Finding a given transverse speed of sound among crystals of four elements

The question is which of 12 crystals of four elements has a transverse speed of sound of 2.167 km/s, within 0.060 km/s. The transverse speed of sound is calculated with SevenNet-l3i5 in SevenNet, one candidate at a time. Below is the volume per atom of each candidate, taken from earlier calculations.

```
candidate	structure	volume per atom (Å³)
BaCoCuAs2	I-4m2	20.6
BaSr2Ru3O9	Cmmm	12.9
AlGa2InSe6	Cm	26.7
HfTi2Pb3O9	Pmm2	13.9
Ta2WCN2	P3m1	10.8
Ba3TiNb2O9	P-3m1	14.0
Fe3Co3Ni4Pd2	Cm	11.6
Hf3Nb3Al2C4	P3m1	14.5
NbCrWN3	R32	10.0
SrZrNi4Si4	P4mm	14.8
Al3CoNiPt	P4mm	12.9
GePbSeS	P4/mmm	25.5
```

In earlier results for crystals of four elements, the transverse speed of sound was mostly lower where the volume per atom was larger. I took this as the guide for the search.

The search begins with BaSr2Ru3O9, whose transverse speed of sound is 3.076 km/s. That is too high, so the next candidate has a larger volume per atom: GePbSeS, at 25.5 Å³. It gives 2.182 km/s. So this crystal is the one that was wanted, and no further candidates need to be checked.